For SnBiSbTe4 (single layer), the band gap is to be brought to 0.448 eV, within 0.009 eV, by choice of strain along the line at right angles to a shortest lattice vector under uniaxial stress. Each run is a calculation with LDA in GPAW. The crystal structures had been relaxed with PBE beforehand. The set of settings for which results can be obtained is limited to 0, +1, +2 and +3 %.

At +2 %, the first run yields 0.518 eV. Too high. To find the direction, a second run follows at +3 %, with the result 0.450 eV. This meets the target: at +3 %, the value is 0.450 eV. The search took two runs.